Candidates: 15 films that contain selenium. Target electron affinity 3.5 eV ± 0.1 eV. One calculation per candidate, HSE06, VASP. Before the runs, all structures had been relaxed with PBE. Band gap for each candidate, from earlier calculations:

| candidate | crystal structure | film | band gap (eV) |
|---|---|---|---|
| ZnHgTeSe(11-20) | R3m | 6.6 Å | 1.862 |
| Zr3Ti3Se4O8(001) | – | 8 Å, Se at the surface | 1.928 |
| Cd2TeSe(11-20) | P3m1 | 9.1 Å | 2.233 |
| Li2Ga2Se3S(11-20) | – | 8 Å, S at the surface | 2.362 |
| Pb2TeSe(11-20) | R-3m | 9.0 Å | 1.577 |
| CdSe(110) | zinc blende | 8.7 Å | 2.231 |
| Mg2TeSe(10-10) | – | 7 Å, Se at the surface | 2.319 |
| InCuSe2(100) | Pmn2_1 | 8.3 Å | 1.227 |
| Hg2TeSe(11-20) | P3m1 | 6.9 Å | 1.633 |
| ZnSe(110) | zinc blende | 10.1 Å | 2.760 |
| CdHgSeS(11-20) | R3m | 8.6 Å | 1.823 |
| Zn2Hg2TeSe2S(11-20) | R3m | 10.7 Å | 1.589 |
| Si4SeO7(010) | – | 9 Å, Se at the surface | 1.731 |
| HgCdSe2(110) | Pmn2_1 | 11.4 Å | 1.492 |
| Zn2SeS(11-20) | P3m1 | 5.9 Å | 3.530 |

The choice of candidates relies on earlier results for films that contain selenium, in which a larger band gap has mostly come with a smaller electron affinity. The first candidate, ZnHgTeSe(11-20), gives 3.9 eV. Too high, so the search moves to a larger band gap. Li2Ga2Se3S(11-20), with 2.362 eV, gives 4.0 eV. Against the heuristic: Li2Ga2Se3S(11-20) is further from the target. Band gap is not all that counts. Continuing. Since the result is too high, ZnSe(110) is taken next, with its larger band gap of 2.760 eV. It gives 3.6 eV. That meets the target of 3.5 eV, so this crystal is the one looked for. Stopped after three runs.